**Crystals of four elements: screening by transverse speed of sound**

Among 9 crystals of four elements, one with a transverse speed of sound of 1.838 km/s within 0.080 km/s is sought. PET-OMat-S+D3(BJ) calculations in UPET treat one candidate at a time. Earlier calculations give the volume per atom of each candidate, listed below.

```
candidate           volume per atom (Å³)
AlGaSbAs (Pm)                     25.882
Mg2Ge2SbAs3 (C2)                  26.058
RbKIBr (P4/mmm)                   42.433
Mg3Si2SnN6 (P31m)                 11.696
Ga2CdSiAs4 (I-42m)                23.428
AlGa4InAs6 (R3)                   23.779
Cd5HgSeS5 (Cm)                    25.905
ZnAlInSe4 (I-4)                   24.955
Li2TiWO6 (R3)                     10.063
```

Within crystals of four elements, earlier data link a larger volume per atom with a lower transverse speed of sound in most cases. This guides the choice, and the rule is not applied beyond crystals of four elements.

First candidate: AlGa4InAs6, giving 2.657 km/s. The next candidate, Mg2Ge2SbAs3, has a larger volume per atom of 26.058 Å³ and gives 2.288 km/s. The result exceeds the target. Next is RbKIBr, whose volume per atom is larger at 42.433 Å³, and it gives 1.406 km/s. Search ended without a match. The results so far and the search rule place the wanted crystal at a volume per atom between 26.058 Å³ and 42.433 Å³, but none of the untried candidates falls in that range. The closest result was that of RbKIBr, at 1.406 km/s.